The goal: among 11 crystals that contain caesium, find a bulk modulus of 39 GPa. Within 1 GPa is fine. The bulk modulus comes from r2SCAN, run in the unnamed code, candidate by candidate. First, the mean nearest-neighbour distance of each candidate. These come from earlier calculations.

| candidate | structure | mean nearest-neighbour distance (Å) |
|---|---|---|
| CsMgBi | P4/nmm | 3.3061 |
| Cs2PtI2Cl2 | Cmmm | 2.7627 |
| Cs2SnCl6 | Fm-3m | 2.7336 |
| CsSnBr3 | cubic perovskite | 3.1540 |
| CsLiCrO4 | F-43m | 1.9212 |
| Cs2Rb3KBr6 | Cmmm | 3.5719 |
| Cs3Rb2Ca2As3 | Imm2 | 3.4353 |
| CsScMo2O8 | P-3m1 | 1.9095 |
| CsRbPb2I6 | Pmn2_1 | 3.3241 |
| CsLiWO4 | F-43m | 2.0377 |
| CsLiMoO4 | F-43m | 2.0281 |

Earlier results on crystals that contain caesium tell us something. Mean nearest-neighbour distances and bulk moduli mostly move in opposite directions there. A larger mean nearest-neighbour distance points to a lower bulk modulus. That guides the search.

Let's begin with Cs3Rb2Ca2As3. We get 20 GPa. That's below the target. We go for a smaller mean nearest-neighbour distance: CsLiWO4, with 2.0377 Å. Result: 37 GPa. Too low. So next we want a smaller mean nearest-neighbour distance. That's CsLiCrO4, at 1.9212 Å. It gives 39 GPa. Good. This is the crystal we wanted.